**Adjusting biaxial strain in the (0001) plane to reach a target density in Zr2HfTi2N5 (R3m)**

The aim is to find the biaxial strain in the (0001) plane at which the density of Zr2HfTi2N5 (R3m) reaches 7.897 g/cm³, within 0.010 g/cm³, using r2SCAN calculations in the unnamed code. Runs are possible only at the following settings: 0, +0.8, +1.6 and +2.4 %.

The first run, at 0 %, gives 7.974 g/cm³. So far the result is too high. It is known that stretching a crystal usually lowers its density. Following this, the search moves to +1.6 % and obtains 7.819 g/cm³.

The linear estimate through the last two points is about +0.79 %. At +0.8 %, the nearest setting available, the result is 7.895 g/cm³. This meets the target: at +0.8 % the value is 7.895 g/cm³, after three runs.

For reference, all runs carried out so far are collected here in the order they were made.

```json
[
  {"strain (%)": 0, "density (g/cm³)": 7.974},
  {"strain (%)": 1.6, "density (g/cm³)": 7.819},
  {"strain (%)": 0.8, "density (g/cm³)": 7.895}
]
```